A target formation energy: choosing among crystals of space group Pm that contain selenium

The task: among 12 crystals of space group Pm that contain selenium, find one with a formation energy of −0.4360 eV/atom, within 0.0300 eV/atom. Each candidate takes an LDA calculation in SIESTA 5.4.2, run one after another.

Here is the mean nearest-neighbour distance of each candidate, as found in earlier calculations.

```
candidate,mean nearest-neighbour distance (Å)
GaAgTeSe,2.6657
W2Sn2Se7S,2.5455
NbMo3Se5S3,2.4513
HfSnSe2S2,2.5679
In8Te3Se3S2,2.6375
TaW3Se6S2,2.4959
NbW2MoSe5S3,2.4530
BiSbTe2Se,2.9721
ZrMoTe2Se2,2.6432
Mo4Te4SeS3,2.5098
Sb4Te2Se3S,2.8939
GaTlTeSe,2.7003
```

In earlier results for crystals of space group Pm that contain selenium, the formation energy mostly rises with the mean nearest-neighbour distance, so a larger mean nearest-neighbour distance points to a higher formation energy. This guides our choice.

First comes Mo4Te4SeS3: −0.5949 eV/atom.

Too low. We pick a crystal with a larger mean nearest-neighbour distance, In8Te3Se3S2 (2.6375 Å), and get −0.4466 eV/atom.

That matches −0.4360 eV/atom closely enough, and we have found our crystal.